Among 9 crystals that contain niobium, one was sought whose formation energy came to -1.46 eV/atom, to within 0.10 eV/atom. The candidates were calculated one by one with PBE, using VASP. Already known for all candidates was the mean atomic mass, as shown in the following table.

<table>
<tr><th>candidate</th><th>structure</th><th>mean atomic mass (u)</th></tr>
<tr><td>HfNbCN</td><td>P4/mmm</td><td>74</td></tr>
<tr><td>YNb5VSn6</td><td>Cmm2</td><td>101</td></tr>
<tr><td>Sr2NbSnO6</td><td>C2/m</td><td>48</td></tr>
<tr><td>BaSr3Sc2Nb2O12</td><td>P4mm</td><td>43</td></tr>
<tr><td>Nb5MoC3N3</td><td>P3m1</td><td>53</td></tr>
<tr><td>NbCrS2O2</td><td>Cmmm</td><td>40</td></tr>
<tr><td>Zr2NbO6</td><td>I4/mmm</td><td>41</td></tr>
<tr><td>Ta2Nb4N3</td><td>C2/m</td><td>86</td></tr>
<tr><td>Ta3NbIr4</td><td>I4/mmm</td><td>176</td></tr>
</table>

Among crystals that contain niobium, a higher mean atomic mass had mostly gone with a higher formation energy in earlier results. The choice of candidates followed this trend.

1. The first candidate was Nb5MoC3N3, whose formation energy came out at -0.69 eV/atom.
2. The result exceeded the target, and a candidate with a lower mean atomic mass was chosen, NbCrS2O2 at 40 u. This gave -1.42 eV/atom.

With this, the crystal in question had been found, and the search concluded.